# Selecting from crystals that contain tellurium by transverse speed of sound

Which of 12 crystals that contain tellurium has a transverse speed of sound of 1.54 km/s, within 0.03 km/s? To find out, we calculate the transverse speed of sound of one candidate after another with PBEsol in the unnamed plane-wave code. For each candidate, the volume per atom is already known from previous calculations. The values are:

| candidate | volume per atom (Å³) |
|---|---|
| ZnCu2GeTe4 (I-42m) | 26.588 |
| Cd3HgTe3S (R3m) | 31.664 |
| Pb4Te3Se (R3m) | 32.616 |
| Cd5HgTe4Se2 (P3m1) | 32.168 |
| Al2Ga2GeSb2Te (C2) | 27.683 |
| Sn4Te3Se (R3m) | 30.404 |
| Zn5Te4Se (R3m) | 26.778 |
| Mg2Cd2HgTe5 (R3m) | 33.905 |
| LiInTe2 (Fd-3m) | 26.168 |
| Ga2GeTe (I-42d) | 26.264 |
| In3Ag3TeSe5 (Cm) | 22.446 |
| Sn8Te4SeS3 (R-3m) | 27.443 |

Earlier results for crystals that contain tellurium show that those with a larger volume per atom mostly have a lower transverse speed of sound. This guides the choice of the next candidate. A first calculation, for Al2Ga2GeSb2Te, yields 2.48 km/s. To bring the value down, we go to a larger volume per atom. The candidate Mg2Cd2HgTe5, at 33.905 Å³, gives 1.54 km/s. The search is complete after two runs, with this crystal as the result.